Among 9 crystals of space group P6_3/mmc, a crystal with an elastic constant C11 of 83.7 GPa (tolerance 9.0 GPa) is sought. Each candidate is calculated separately with PBEsol in the unnamed code. Table: volume per atom of each candidate, taken from earlier calculations.

```
candidate  volume per atom (Å³)
RbBiTe2                  37.725
InCuO2                   13.637
Sc2Ge                    18.966
LaCuO2                   17.680
Al3Co                    13.750
Nb2PbC                   16.146
TaN                      10.623
LiNbF3                   17.377
ScTi2N                   14.620
```

In earlier results for crystals of space group P6_3/mmc, crystals with a larger volume per atom mostly had a lower elastic constant C11, and this is used to direct the search.

Starting with Al3Co, the calculation yields an elastic constant C11 of 240.2 GPa. Above target. Selecting a larger volume per atom: Sc2Ge, volume per atom 18.966 Å³, result 140.8 GPa. Since the value exceeds the target, the search moves to a larger volume per atom. RbBiTe2, at 37.725 Å³, gives 44.5 GPa. Outcome: no match. Expected range of volume per atom, derived from the results so far and the search rule: 18.966 Å³ to 37.725 Å³. Untried candidates within this range: none. Closest computed value: 44.5 GPa, for RbBiTe2. Runs performed: three runs.